At what share of K replaced by Cs does KS (P-62m) reach a lattice parameter a of 8.476 Å, to within 0.020 Å? Calculations with PET-OMAD-S in UPET 0.3.1 can settle this. The settings available are 0, 16.7, 50 and 83.3 %. No other values can be run.

At 0 % the result is 8.446 Å.

Since the opening run sat at an extreme of the available settings and fell short, there is only one direction left to go. The next choice is therefore 16.7 %, which gives 8.523 Å. This is a case where the available settings are simply too coarse. The results for the neighbours 0 % and 16.7 % bracket 8.476 Å, but neither is within tolerance. The nearest is 0 %, at 8.446 Å. A straight-line interpolation between the two suggests about 7 %.